Selecting from sheets that contain gallium by minimum direct gap

Target: a minimum direct gap of 1.39 eV, tolerance 0.04 eV, among 10 sheets that contain gallium. The calculations use rev-vdW-DF2 in VASP and treat one candidate at a time. From earlier calculations, the candidates have the following mean nearest-neighbour distances:

```
candidate,form,mean nearest-neighbour distance (Å)
Ga3InSe4,2 layers,2.4996
AlGaO3,single layer,1.8306
Ga2InSe3,2 layers,2.5246
GaTlTeSe,2 layers,2.6893
GaSe,"turned 180°, Se over a hollow",2.4687
Ga2Se5,single layer,2.4446
GaBi2SbTe6,2 layers,2.9138
Ga4Se3S,2 layers,2.4302
Ga3In3Se4S2,single layer,2.4951
Ga2TeSe,"parallel, Te over Se",2.5210
```

For sheets that contain gallium, earlier results link a larger mean nearest-neighbour distance to a smaller minimum direct gap in most cases. The search uses this to pick candidates.

The first candidate is AlGaO3, with a minimum direct gap of 2.22 eV. That is too high, so the next candidate has a larger mean nearest-neighbour distance: Ga4Se3S, at 2.4302 Å. It gives 1.53 eV. From a straight line through the last two points, the target falls at a mean nearest-neighbour distance of about 2.5519 Å. We take Ga2InSe3 (2.5246 Å), the nearest one left, and get 1.13 eV. A linear estimate points to a mean nearest-neighbour distance of roughly 2.4632 Å. The closest remaining candidate is GaSe, with 2.4687 Å. It yields 1.39 eV. The value falls within the tolerance, which makes this the crystal the search looks for.